In this example we ask at which biaxial strain in the (001) plane the volume per atom of Si5Ge3 (Amm2) reaches 22.118 Å³, within 0.030 Å³. We answer the question with calculations using CHGNet 0.3.0 in the chgnet package. The calculations can be carried out only at the following settings: 0, +1.5, +3 and +4.5 %.

A first calculation is made at 0 %. The result is 21.601 Å³.

The value so far is too low. We know that stretching a crystal usually gives it more volume, so the next setting to try is +3 %. It gives 21.980 Å³.

A straight line through the last two results reaches the target at about +4.1 %. The nearest available setting is +4.5 %, which gives 22.119 Å³.

With this result the target is met within the tolerance. In total the search required three runs.

For reference, every run from the preceding steps is collected in the following table, in the order of execution.

```
strain (%)	volume per atom (Å³)
0	21.601
3	21.980
4.5	22.119
```